At what pressure does the volume per atom of Sb2Te3 (R-3m) reach 30.5 Å³, within 0.2 Å³? Calculations with PBE+D3(BJ) in VASP answer this. We may pick from 0, 1.5, 3 and 6 GPa. No other setting can be run.

The first run, at 3 GPa, gives 29.6 Å³.

Our value is too low. Because pressure lowers the volume per atom, the search moves toward 0 GPa. That run gives 31.4 Å³.

By a straight line through the last two points, the target lies at about 1.5 GPa. The run at 1.5 GPa, the nearest setting, gives 30.4 Å³.

That is close enough to 30.5 Å³. The search stops after three runs.